# Matching a required bulk modulus within a set of crystals that contain cadmium

Our goal is a crystal with a bulk modulus of 41.95 GPa, allowing 2.00 GPa either way. There are 11 crystals that contain cadmium to choose from, and each calculation, done with PET-MAD-S 1.6 in UPET 0.3.1, covers one of them.

Here is the mean nearest-neighbour distance of each candidate, taken from earlier calculations.

```
candidate     structure  mean nearest-neighbour distance (Å)
ZnCdHgSe3          P3m1                                2.560
Ba2CdSe2F2        P-4m2                                2.663
MgCd3O4           Pm-3m                                2.311
Cd2Sb2O7           C2/m                                1.954
Cd10TeSe8S           Cm                                2.641
Mg3CdHgSe5         Imm2                                2.596
Mg10TlCd             C2                                3.129
Zn5Cd3S8           P3m1                                2.375
MgCdHg2S4          Pmm2                                2.506
Zn3CdS4            P3m1                                2.355
Cd4Hg2Te3Se3       P3m1                                2.719
```

For crystals that contain cadmium, earlier results show the mean nearest-neighbour distance and the bulk modulus mostly moving in opposite directions, so a larger mean nearest-neighbour distance suggests a lower bulk modulus. That guides our choice.

1. As a first try we take MgCd3O4. The calculated bulk modulus is 147.71 GPa.
2. That's above the target. Next is Mg10TlCd, whose mean nearest-neighbour distance is larger at 3.129 Å, and it gives 39.61 GPa.
3. This is too low, so a crystal with a smaller mean nearest-neighbour distance is chosen next: Cd4Hg2Te3Se3, with a mean nearest-neighbour distance of 2.719 Å. It gives 41.83 GPa.

So this crystal is the one we were looking for.